To find a crystal with a minimum direct gap of 1.27 eV, within 0.10 eV, among 11 crystals that contain selenium, the candidates are calculated successively with HSE06 in VASP. The structures used here are those obtained from a previous relaxation with r2SCAN. The mean atomic mass of each candidate, already known, is listed in the following table.

```
candidate     structure  mean atomic mass (u)
LaAg2BiSe2O2       P4mm                  94.2
Cu2HgSiSe4        I-42m                  84.0
ZnCu2GeSe4        I-42m                  72.6
Zn2CdSeS2        Cmc2_1                  64.4
NaScSe2O6          Pnma                  32.2
Ba2CdSe2F2        P-4m2                  83.3
Mg2TeSe            R-3m                  63.8
Cd3Se2S            P3m1                  87.9
Be2SeS            I-42d                  32.3
Mg3ZnSe4          P-43m                  56.8
GaAuSiSe4           I-4                  87.2
```

For crystals that contain selenium, earlier results suggest that a higher mean atomic mass usually accompanies a smaller minimum direct gap, and the candidates are chosen with this in mind.

For Mg3ZnSe4, the first candidate, the calculation yields 3.23 eV.

Being too high, this value points to a crystal with a higher mean atomic mass. Cd3Se2S, with 87.9 u, is calculated next and gives 1.62 eV.

The result lies above the target. A candidate with a higher mean atomic mass is therefore selected, namely LaAg2BiSe2O2, at 94.2 u, and its calculation yields 1.30 eV.

This identifies the crystal sought, and the search concludes after three runs.